# InCuAgSn (P3m1): choice of biaxial strain in the (10-10) plane for a target Fermi velocity

PBEsol calculations in VASP 6.6.1 are used to find the biaxial strain in the (10-10) plane that gives InCuAgSn (P3m1) a Fermi velocity of 9.442 ×10⁵ m/s. A result within 0.030 ×10⁵ m/s counts as a match. Runs are available only at 0, +1, +2 and +3 %.

The first run, at +3 %, gives 9.376 ×10⁵ m/s. The first run sat at the edge of the available settings. It came out too low. Settings on only one side are left to try. The run with +1 % gives 9.590 ×10⁵ m/s.

A straight line through the last two runs reaches the target at about +2.4 %. The nearest available setting is +2 %. It gives 9.505 ×10⁵ m/s. The target of 9.442 ×10⁵ m/s is bracketed by +2 % and +3 %. These are adjacent settings. Neither result lies within the tolerance. +2 % gives the closest value, 9.505 ×10⁵ m/s. On a straight line between the two, the target is reached at about +2.5 %.